The aim is to find, among 11 crystals of space group P31m that contain arsenic, one with a formation energy of −0.370 eV/atom, within 0.050 eV/atom. Candidates are calculated one by one with r2SCAN in the unnamed plane-wave code.

Below is the mean nearest-neighbour distance for each candidate, as found in earlier calculations.

```
candidate      mean nearest-neighbour distance (Å)
Al3In3SbAs3P2                               2.4979
Rb3As5O9                                    1.9390
Al6AsN5                                     1.9372
AlGa3In2As6                                 2.4785
K3As5O9                                     1.9045
In6As5N                                     2.4415
Al5GaAs6                                    2.4554
Ga6Sb3AsP2                                  2.4572
In6AsN5                                     2.1988
Ga5InAs3P3                                  2.4099
Cs3As5O9                                    1.9688
```

Earlier results for crystals of space group P31m that contain arsenic show that those with a larger mean nearest-neighbour distance mostly have a higher formation energy. This guides the choice of candidate.

Starting with Al6AsN5 gives −1.287 eV/atom.

The result falls short of the target, so a crystal with a larger mean nearest-neighbour distance follows. Ga5InAs3P3, with 2.4099 Å, gives −0.439 eV/atom.

The last two results, joined by a straight line, reach the target at a mean nearest-neighbour distance of about 2.4484 Å. Of those left, In6As5N (2.4415 Å) is closest. It gives −0.284 eV/atom.

After three runs, no match has been found. The results and the guiding rule place the mean nearest-neighbour distance of the wanted crystal between 2.4099 Å and 2.4415 Å, but no untried candidate lies in that interval. The nearest value came from Ga5InAs3P3: −0.439 eV/atom.